Which pressure brings the lattice parameter a of MgZnSe2 (R-3m) to 3.828 Å, within 0.001 Å, can be answered with PBE calculations in GPAW 26.7.0, and that is what was done here. Only 0, 0.5, 1 and 1.5 GPa are available as settings for the runs.

At 0 GPa, the first result is 3.847 Å. The value so far is too high, and since pressure usually shortens the lattice parameters, the next setting to try is 0.5 GPa, which gives 3.837 Å.

Following a linear estimate based on the last two runs, the target lies near 0.95 GPa. The nearest available choice, 1 GPa, gives 3.828 Å. That meets the target within the tolerance, so we can stop here.